**Searching crystals that contain gallium for a target isotopically pure lattice thermal conductivity at 300 K**

Which of 11 crystals that contain gallium has an isotopically pure lattice thermal conductivity at 300 K of 32 W/(m K), within 5 W/(m K)? We calculate isotopically pure lattice thermal conductivity at 300 K for one candidate at a time, at the PBEsol level with VASP.

The table below lists the known mean atomic mass of every candidate.

| candidate | structure | mean atomic mass (u) |
|---|---|---|
| Al2Ga3As5 | Imm2 | 63.8 |
| GaAlN2 | Pmc2_1 | 31.2 |
| AlGa3Bi2As2 | Cmm2 | 100.5 |
| GaInAs2 | P-4m2 | 83.6 |
| Ga2O3 | P6_3/mmc | 37.5 |
| GaIn2Sb3 | I-4m2 | 110.8 |
| Ga3P2N | I-4m2 | 47.5 |
| GaAl3N4 | P-43m | 25.8 |
| GaInSbAs | Pmc2_1 | 95.3 |
| Al2GaSb2As | Cm | 73.7 |
| GaIn5BiP5 | Pmm2 | 84.0 |

Guided by earlier results for crystals that contain gallium, in which a higher mean atomic mass mostly accompanies a lower isotopically pure lattice thermal conductivity at 300 K, the search picks candidates accordingly. The first candidate, GaAlN2, gives an isotopically pure lattice thermal conductivity at 300 K of 127 W/(m K). Since the value is too high, GaInSbAs is tried next, having a higher mean atomic mass of 95.3 u. It yields 10 W/(m K). Following a straight line through the last two results points to a mean atomic mass of roughly 83.2 u. The nearest candidate, GaInAs2 with 83.6 u, gives 18 W/(m K). Linear estimation from the latest pair suggests a mean atomic mass near 63.1 u, so Al2Ga3As5 (63.8 u) is next, yielding 29 W/(m K). Since this agrees with the target of 32 W/(m K), the search ends with this crystal.